Here the goal is a minimum direct gap of 1.64 eV for SiC3 (P-4m2), within 0.01 eV, and the setting to vary is biaxial strain in the (001) plane. All runs use PBEsol in Quantum ESPRESSO. Runs were only possible at -2, -1, 0, +1 and +2 %, so the answer is limited to those points.

A first run at +2 % yields 1.53 eV. With the first run at the end of the range already too low, the search could only move one way. Running +1 % gave 1.58 eV. From a linear estimate through the last two runs, the target should be near −0.2 %. The closest available setting, 0 %, gives 1.64 eV. That matches 1.64 eV within tolerance, so the search is done.

Below is each run mentioned above, listed in the order it was made.

| strain (%) | minimum direct gap (eV) |
|---|---|
| 2 | 1.53 |
| 1 | 1.58 |
| 0 | 1.64 |